Which of 11 crystals that contain tellurium has a minimum direct gap of 3.21 eV, give or take 0.10 eV? To answer this, we calculate the minimum direct gap of one candidate after another, using PBEsol in GPAW 26.7.0 with local orbitals. To guide the choice, the table below lists the mean atomic mass of each candidate, which is already known.

```
candidate      structure  mean atomic mass (u)
BeTe         zinc blende                    68
ZnCdHgTe3           P3m1                   127
Mg3TeO6              R-3                    30
ZnCdTeSe            P3m1                    96
In2Te5              I4/m                   124
GeTeO4              Cmmm                    44
MgCd2Te2S          I-4m2                    89
AgBiTe2              R3m                   143
Sc2GeTe2Se2         Imm2                    82
Mg2Zn3Te5           Imm2                    88
Zn3BeTe4            P3m1                    89
```

Earlier results for crystals that contain tellurium show that those with a higher mean atomic mass mostly have a smaller minimum direct gap, and we use this to guide the choice of candidates.

1. We begin the search with ZnCdHgTe3, obtaining a minimum direct gap of 0.15 eV.
2. Because the value is below the target, we look for a lower mean atomic mass and take Mg3TeO6 (30 u). Its result is 3.18 eV.

This crystal is therefore the one we were looking for, and the search ends here.